Among 8 crystals of two elements, we search for one with an estimated Vickers hardness of 58 GPa within 1 GPa, calculating each candidate separately with optB88-vdW in VASP 6.6.1.

For each candidate, the volume per atom was already available from earlier calculations:

```
candidate           volume per atom (Å³)
InSb (zinc blende)                  36.2
GaSb (zinc blende)                  29.8
SiGe (wurtzite)                     21.8
InP (wurtzite)                      26.4
InP (zinc blende)                   26.4
SiSn (wurtzite)                     28.1
BN (wurtzite)                        6.0
SiC (wurtzite)                      10.5
```

The choice was guided by earlier results for crystals of two elements, among which those with a larger volume per atom mostly have a lower estimated Vickers hardness.

For the first candidate, InP (wurtzite), the result is 5 GPa.

This is too low, so a crystal with a smaller volume per atom is next: BN, whose volume per atom is 6.0 Å³. It gives 58 GPa.

This crystal is therefore the one the search was looking for.